# A screen of crystals that contain bromine by band gap

Out of 10 crystals that contain bromine, which one has a band gap of 4.51 eV (within 0.20 eV)? To find out, we calculated the band gap for the candidates one after the other, using PW91 in FLEUR MaX-R8.1. The structures we used were relaxed beforehand with a different method, PBEsol. The table below lists the mean atomic mass of each candidate, which we already know.

```
candidate   structure  mean atomic mass (u)
NaLi3Br4        Pm-3m                  45.4
NaLiBr2        P4/mmm                  47.4
KNa3Br4         Pm-3m                  53.5
Cs2YInBr6       Fm-3m                  94.9
KTlBr2          P-3m1                 100.8
Cs2NaYBr6       Fm-3m                  85.7
Na2Br3           R-3c                  57.1
CsBr        rock salt                 106.4
AgSn2AsBr2      P-6m2                  96.7
K2BrCl         P4/mmm                  48.4
```

Earlier results for crystals that contain bromine show that those with a higher mean atomic mass mostly have a smaller band gap. We used this to guide which candidate to try.

1. The first candidate is Cs2NaYBr6, and its band gap comes out as 4.25 eV.
2. That falls short of the target. Moving to a lower mean atomic mass, we tried Na2Br3 at 57.1 u, which gives 0.00 eV.
3. With Na2Br3 the value moved the wrong way, even though the rule of thumb said otherwise. The mean atomic mass alone does not settle it, so we went on. To bring the value up, a crystal with a lower mean atomic mass is needed. NaLi3Br4, with a mean atomic mass of 45.4 u, gives 4.78 eV.
4. A linear estimate based on the last two results gives a mean atomic mass of about 46.1 u. Of the remaining crystals, NaLiBr2 is closest at 47.4 u, and its result is 4.52 eV.

That is close enough, so this is the one.